## Search for the strain along [1-100] under uniaxial stress at which Si3Ge2Sn (P3m1) reaches a set volume per atom

At which strain along [1-100] under uniaxial stress does the volume per atom of Si3Ge2Sn (P3m1) come to 24.293 Å³, within 0.010 Å³? I settle this with GFN1-xTB calculations in tblite. I can run the calculations only at the following settings: 0, +0.75, +1.5 and +2.25 %.

I start at +0.75 %. The result is 24.366 Å³. The last run left the value too high. Given that stretching a crystal usually gives it more volume, the next setting should be 0 %. With it I get 24.295 Å³. The run at 0 %, with 24.295 Å³, meets the target of 24.293 Å³. The search is finished after two runs.